**YS (rock salt): mean nearest-neighbour distance controlled by share of Y replaced by Sc**

Calculations with PET-OMAD-S, carried out in UPET 0.3.1, are used to find the share of Y replaced by Sc that brings the mean nearest-neighbour distance of YS (rock salt) to 2.675 Å, within 0.007 Å. Calculations are available only at the following settings: 0, 25, 50, 75 and 100 %.

At 50 %, the starting point, the result is 2.662 Å.

The result falls short of the target. To find the direction, a second run follows at 25 % and yields 2.697 Å. The target of 2.675 Å lies between the results for the neighbouring settings 25 % and 50 %, but neither result is within the tolerance. The closest is 50 %, with 2.662 Å. A straight line between the two results reaches the target at about 41 %.